The goal is a Fermi velocity of 9.7 ×10⁵ m/s, within 0.2 ×10⁵ m/s. The candidates are 8 crystals that contain antimony. We calculate them one after the other with PBEsol, using SIESTA. We did not relax the structures with the same method. The relaxation was done before, with PBE. Below is the mean atomic mass of each candidate. These values are already known.

```
candidate              mean atomic mass (u)
Ni3Sb (Fm-3m)                            74
InCuAuSb (P3m1)                         124
AlNi2Sb (P4mm)                           67
MnPtSb (half-Heusler)                   124
CrSb (NiAs type)                         87
TiMnSbAs (P3m1)                          75
NbMnSb2 (P-3m1)                          98
MgPtSb (half-Heusler)                   114
```

For crystals that contain antimony, earlier results show that a higher mean atomic mass mostly goes with a higher Fermi velocity. We use this to pick the next candidate.

For TiMnSbAs, the first candidate, the Fermi velocity is 3.2 ×10⁵ m/s. This falls short. We try InCuAuSb, with a higher mean atomic mass of 124 u. It gives 9.7 ×10⁵ m/s. So this crystal is the one we wanted. We stop.